**Screening point defects in crystals that contain hafnium by change in volume per atom**

Among 9 point defects in crystals that contain hafnium, which one reaches a change in volume per atom of −1.676 % within 0.100 %? The change in volume per atom is calculated for a single candidate at a time, using PBE+D3(BJ) in VASP 6.6.1. The following table summarises what earlier calculations tell us about the distance to the site's neighbours of each candidate.

| candidate | crystal structure | defect | mean distance to neighbours (Å) |
|---|---|---|---|
| HfTiSe4 | P-3m1 | V-doped, cell of 24 atoms | 2.538 |
| ZrHfSeS3 | P3m1 | As-doped, cell of 24 atoms | 2.739 |
| HfSnSeS3 | P3m1 | Zr-doped, cell of 24 atoms | 2.622 |
| Hf4TeSe7 | Pm | P-doped, cell of 24 atoms | 2.541 |
| Hf4Se7S | Cm | Bi-doped, cell of 24 atoms | 3.045 |
| ZrHf2Se4S2 | P3m1 | As-doped, cell of 36 atoms | 2.659 |
| HfSe2 | CdI2 type | As-doped, cell of 27 atoms | 2.642 |
| HfTiSe2S2 | P-3m1 | Sn-doped, cell of 24 atoms | 2.692 |
| Hf5Se8S2 | P3m1 | 12.5% Sb | 3.019 |

Within point defects in crystals that contain hafnium, earlier results show the distances to the site's neighbours and changes in volume per atom mostly rising together, with a larger distance to the site's neighbours usually meaning a larger change in volume per atom. This is what guides our choice.

The first candidate is Hf5Se8S2 with 12.5% Sb, and its change in volume per atom comes out as 0.201 %.

To bring the result down, we choose As-doped ZrHfSeS3, whose distance to the site's neighbours is smaller at 2.739 Å. The calculation gives −0.703 %.

The value is too high. P-doped Hf4TeSe7 has a smaller distance to the site's neighbours, namely 2.541 Å, so it comes next, giving −1.738 %.

The value agrees with the target within the tolerance, and the search is complete after three runs.